# Search over strain along [0001] under uniaxial stress for a target band gap of Al4In3As4P3 (R3m)

At which strain along [0001] under uniaxial stress does the band gap of Al4In3As4P3 (R3m) reach 0.95 eV, within 0.01 eV? This is determined by calculations with PBEsol in the unnamed code. Calculations can be carried out at -1.6, -0.8, 0, +0.8 and +1.6 % and at no other settings.

The first run is made at 0 %. Result: 0.84 eV. This is too low. The direction is not known from one run, so a second run is made at +0.8 %. It gives 0.77 eV. By a straight line through the two latest results, the target lies at about -1.26 %. The run at -1.6 %, nearest to it, gives 0.95 eV. The value is within the tolerance, and the search was stopped here, after three runs.